## Ge2SeS (Pmn2_1): share of Se replaced by Te needed for a given band gap

For Ge2SeS (Pmn2_1), the question is which share of Se replaced by Te gives a band gap of 0.788 eV within 0.030 eV. Each run is a GLLB-SC calculation in GPAW. Before these calculations, all structures had been relaxed with rev-vdW-DF2. The entries for this crystal cover 0, 25, 50, 75 and 100 % and no other settings.

The first run, at 50 %, gives 0.967 eV. Since the result exceeds the target and a single run cannot show the direction, 25 % is tried next. The result is 1.131 eV. By linear estimate from the last two runs, the target lies near 77 %. The run at 75 %, the closest setting available, gives 0.804 eV. The result lies within the tolerance, and the search stops here.

All runs described above are listed below in the order in which they were made.

\begin{tabular}{lr}
\hline
share replaced (\%) & band gap (eV) \\
\hline
50 & 0.967 \\
25 & 1.131 \\
75 & 0.804 \\
\hline
\end{tabular}